The question here is which of 14 crystals of three elements has an effective electron mass of 0.21 mₑ, to within 0.04 mₑ. I calculated the effective electron mass of the candidates one after another with r2SCAN, using VASP. The minimum direct gap of every candidate is known from earlier calculations and is given in the following table.

```
candidate,structure,minimum direct gap (eV)
Na2Zn2O3,P4_32_12,1.82
InAg7O4,R-3m,0.90
Rb4SiO4,P-1,3.30
Mg3ZnSe4,P3m1,2.54
AgNO3,R3m,2.60
AlGeP,P3m1,1.42
PbSO3,P2_1/m,3.78
HfSn3O8,C2/m,2.70
SrCa2N2,P-3m1,2.21
Lu2Si2O7,Fd-3m,5.86
SiGeO4,Fmmm,4.86
K3TaO8,I-42m,3.96
ZnSnO3,I4/mcm,1.22
Y4P2Te3,P-43m,0.35
```

The choice of candidates was guided by earlier results for crystals of three elements, in which a larger minimum direct gap was mostly accompanied by a larger effective electron mass.

The first candidate was SiGeO4, for which I obtained an effective electron mass of 0.54 mₑ. This is too high, so I turned to a crystal with a smaller minimum direct gap: Rb4SiO4, whose minimum direct gap is 3.30 eV. It gave 0.45 mₑ. That is too high. Moving to a smaller minimum direct gap, I calculated Mg3ZnSe4, whose minimum direct gap is 2.54 eV, and found 0.19 mₑ. With 0.19 mₑ, Mg3ZnSe4 lies within the tolerance of the target. The search took three runs.